Tuning the strain normal to the plane of Mo2Te3Se (P3m1) by biaxial strain in the (0001) plane

Problem: for Mo2Te3Se (P3m1), which biaxial strain in the (0001) plane brings the strain normal to the plane to -0.7 % within 0.1 %? Each trial is a PBE+D3(BJ) calculation in VASP. Runs are possible only at -1.5, -0.75, +0.75 and +1.5 %.

We begin at -0.75 % and obtain 0.3 %.

The value is too high. We know that a crystal that is stretched in a plane usually gets thinner across it, so +1.5 % is the setting to try, and it yields -0.7 %.

This lies within the tolerance, so the search ends after two runs.